A search through crystals that contain cadmium for a specific effective hole mass

We have 12 crystals that contain cadmium and want the one whose effective hole mass is 2.01 mₑ, give or take 0.01 mₑ. Each candidate is calculated separately with GLLB-SC in GPAW 26.7.0. Before these calculations, the structures had been relaxed with a different method, PBEsol. Earlier calculations give the following band gaps for the candidates:

```
candidate     structure  band gap (eV)
Zn2Cd2SeS3           Cm          2.297
SrCdSbF          P4/nmm          1.135
Zn2Cd2TeSeS2       Fmm2          1.684
CdPbSe2             R3m          2.150
MgZnCd2Te4          I-4          2.247
ZnCdSeS            Pmm2          2.046
Mg3CdSe3S           R3m          3.944
ZnCd6S7              Cm          2.454
ZnCdC2O6            R-3          5.816
CdZnS2            P-4m2          2.809
BeCd3Se2S2         P3m1          2.012
ZnCd3Te4           P3m1          1.439
```

Among crystals that contain cadmium, a larger band gap has mostly gone together with a larger effective hole mass in earlier results, and we can use that to pick candidates.

1. I started with SrCdSbF, which gives 0.42 mₑ.
2. The result is below the target, so I moved to a crystal with a larger band gap, namely Mg3CdSe3S (3.944 eV). That gives 0.57 mₑ.
3. Too low. A larger band gap should help, so ZnCdC2O6 is next, with a band gap of 5.816 eV, and it gives 2.01 mₑ.

So this crystal is the one, found after three runs.